### Finding the share of Zr replaced by Al at which ZrRu (CsCl type) reaches a target lattice parameter a

The question addressed here is the share of Zr replaced by Al needed for the lattice parameter a of ZrRu (CsCl type) to reach 3.0645 Å within 0.0100 Å. It is answered by PBEsol calculations run in GPAW. Calculations are available only at 0, 33.3, 66.7 and 100 %.

The search starts at 33.3 %, where the result is 3.1514 Å.

This is too high, and a single run does not show which direction lowers it, so a second run is made at 66.7 %. It gives 3.0699 Å.

The value falls within the tolerance, which ends the search after two runs.